Finding the strain along [111] under uniaxial stress that gives Si (diamond) a chosen mean nearest-neighbour distance

We want to find the strain along [111] under uniaxial stress at which Si (diamond) has a mean nearest-neighbour distance of 2.3555 Å, with a tolerance of 0.0006 Å. To do this, we run PBEsol calculations in VASP at several settings. Only a fixed set of settings is available for the runs, namely -0.75, 0, +0.75 and +1.5 %.

A first run at 0 % returns 2.3535 Å. The result so far is too low. Since stretching a crystal usually moves its atoms apart, the next setting should lie on the side that corrects this, so we ran +1.5 %, which gave 2.3567 Å. A linear estimate from the last two runs puts the target at roughly +0.94 %. The nearest setting available is +0.75 %, and the run there yields 2.3551 Å. The value is within the tolerance, which completes the search after three runs.